The biaxial strain in the (0001) plane at which CaPbF4 (R-3m) reaches a given in-plane stress

Task: find the biaxial strain in the (0001) plane at which CaPbF4 (R-3m) has an in-plane stress of 1.792 GPa, within 0.200 GPa. The runs use WC in SIESTA. The available settings are -2, -1, +1 and +2 %, and no others.

The first run is at -1 %. It gives -1.129 GPa. The result is too low. Recall that more stretching needs more tensile stress. We therefore try +2 % and get 2.242 GPa. The results at -1 % and +2 % bracket the target. The next run is at +1 %, which lies in between. It gives 1.109 GPa. The results for +1 % and +2 % bracket 1.792 GPa. Both miss the tolerance. We report +2 % as the closest, with 2.242 GPa. A straight line through the two results gives about +1.6 % for the target.